## Searching crystals that contain boron for a given maximum zone-centre phonon frequency without LO shift

I wanted to find, among 11 crystals that contain boron, one with a maximum zone-centre phonon frequency without LO shift of 501.39 cm⁻¹ give or take 30.00 cm⁻¹. Each candidate was calculated in turn with MACE-MPA-0 in MACE 0.3.16. The mean atomic mass is already known for every candidate, as listed below.

| candidate | structure | mean atomic mass (u) |
|---|---|---|
| B5As2P2N | R3m | 28.0 |
| Al4InBN6 | Cm | 26.5 |
| BaGaBO4 | Pnma | 40.3 |
| Mn3B | Cmcm | 43.9 |
| AgGeB4 | Pmmm | 37.3 |
| LaGeB12 | P4/mmm | 24.4 |
| MnFe3Ni2B6 | Amm2 | 33.7 |
| TaAlB4 | Pmmm | 41.9 |
| Al2B3As5 | C2 | 46.1 |
| CeYNi6B4 | P6/mmm | 52.0 |
| InBPN | Pmc2_1 | 42.7 |

Earlier results for crystals that contain boron suggest that the maximum zone-centre phonon frequency without LO shift is mostly lower when the mean atomic mass is higher. That guided my choice.

For Al2B3As5, my first candidate, the maximum zone-centre phonon frequency without LO shift is 404.26 cm⁻¹. The value is too low, so InBPN is tried next for its lower mean atomic mass of 42.7 u. It gives 659.60 cm⁻¹. A straight line through the last two results puts the target at a mean atomic mass of about 44.8 u. Of the candidates left, Mn3B comes nearest with 43.9 u, and it gives 520.26 cm⁻¹. That matches 501.39 cm⁻¹, so this is the crystal I was after, found in three runs.